The question was which of 8 crystals that contain indium reaches a band gap of 0.4 eV within 0.1 eV, and we answered it by calculating one candidate at a time with SCAN in VASP 6.6.1. Each structure was first relaxed with r2SCAN, and these calculations started from the result. The mean atomic mass, already known for every candidate, is listed below.

| candidate | structure | mean atomic mass (u) |
|---|---|---|
| AlIn4As3P2 | R3m | 77 |
| AlIn4Sb2As3 | R3m | 95 |
| InBN2 | R3m | 38 |
| In6Bi2Sb3P | Cm | 125 |
| In2PN | Pmc2_1 | 69 |
| Mg2VInO6 | Cc | 31 |
| GaInCu2O4 | Imm2 | 47 |
| ScIn3 | Cu3Au type | 97 |

The choice is guided by earlier results for crystals that contain indium, in which a higher mean atomic mass mostly came with a smaller band gap.

We started with InBN2, which gives 1.1 eV. The value is above the target, and the next candidate therefore has a higher mean atomic mass. For AlIn4As3P2, with 77 u, the result is 0.4 eV. This is within the tolerance, so the crystal sought has been found after two runs.